## Finding the biaxial strain in the (001) plane at which CuAg2C3S3N3 (Cm) reaches a target band gap

This section determines which biaxial strain in the (001) plane brings the band gap of CuAg2C3S3N3 (Cm) to 1.75 eV within 0.01 eV, using LDA in VASP. The crystal structures used in these calculations had previously been relaxed with r2SCAN. Calculations are available only at 0, +1.2, +2.4 and +3.6 %.

The first run, at +3.6 %, gives 1.71 eV. A value that is too low at the extreme setting of the range leaves only one direction open. The search continued with +1.2 % and obtained 1.80 eV.

A straight line through the last two runs reaches the target at about +2.5 %. The nearest available setting is +2.4 %, which gives 1.75 eV. The value falls within the tolerance, which ends the search after three runs.